### Search over strain along [001] under uniaxial stress for a target density in Fe3CoPt4 (C2/m)

At which strain along [001] under uniaxial stress does Fe3CoPt4 (C2/m) reach a density of 14.966 g/cm³, to within 0.005 g/cm³? This is settled by PBE calculations run in VASP. Runs can be done at -0.5, 0, +0.5 and +1 % only.

At −0.5 %, the first calculation returns 15.066 g/cm³. Current result is too high, and stretching a crystal usually lowers its density. That points to +0.5 %, which comes out at 15.002 g/cm³. From the last two runs, a linear estimate gives roughly +1.06 %. The closest setting that can be run is +1 %, and it yields 14.969 g/cm³. Close enough to 14.966 g/cm³. Done after three runs.